Aim: the biaxial strain in its plane that brings the band gap of ZrHfSe2S2 (single layer) to 0.838 eV, within 0.020 eV. Method: PBE in VASP. I can run the calculations only at the following settings: 0, +1, +2 and +3 %.

My first calculation is at 0 %, with a result of 0.718 eV. I began at the extreme setting of the range. That result fell short of the target, which leaves only the settings on one side. With +1 % I get 0.833 eV. This is close enough to 0.838 eV, so no further run is needed.